Using r2SCAN in VASP, we look for the biaxial strain in the (111) plane that brings the mean nearest-neighbour distance of CoSi2 (fluorite) to 2.292 Å, within 0.001 Å. Keep in mind that the settings are fixed in advance. Only -1.5, -1, -0.5 and 0 % can be used.

We start at 0 %. This gives 2.301 Å. To correct a value that is too high, we use the fact that stretching a crystal usually moves its atoms apart. This leads to −1 %, and the run gives 2.288 Å. From the last two runs, a linear estimate gives about −0.69 %. The run at −0.5 %, the nearest setting available, yields 2.294 Å. Neither −1 % nor −0.5 % gives a result within the tolerance, although 2.292 Å lies between their results and no setting exists between them. Of the two, −0.5 % is closer, with 2.294 Å. If we draw a straight line between the two results, it meets the target at about −0.67 %.